## Locating a crystal with a specified elastic constant C33 among crystals that contain phosphorus

Calculations with r2SCAN+D3(BJ) in GPAW were made, one candidate at a time, to find which of 8 crystals that contain phosphorus reached an elastic constant C33 of 219.93 GPa, within 9.00 GPa.

Values of the formation energy for all candidates came from earlier calculations and are shown below.

| candidate | formation energy (eV/atom) |
|---|---|
| GaBP2 (P-4m2) | -0.2592 |
| AlGaInP3 (P3m1) | -0.5077 |
| PBr3 (P6_3) | -0.6040 |
| PCl3 (P6_3) | -0.8338 |
| GaAlP2 (P-4m2) | -0.6167 |
| Al3BAs2P2 (P3m1) | -0.4017 |
| Al3As2P (P3m1) | -0.6413 |
| PI3 (P6_3) | -0.3366 |

For crystals that contain phosphorus, a higher formation energy had mostly coincided with a higher elastic constant C33 in earlier results, so candidates were selected with this in mind. The search began with PCl3, which gave 10.07 GPa. The value fell short of the target, and Al3BAs2P2, whose formation energy of -0.4017 eV/atom was higher, was calculated next. It gave 225.12 GPa. It was thus the crystal the search had aimed at, and no further candidates were examined.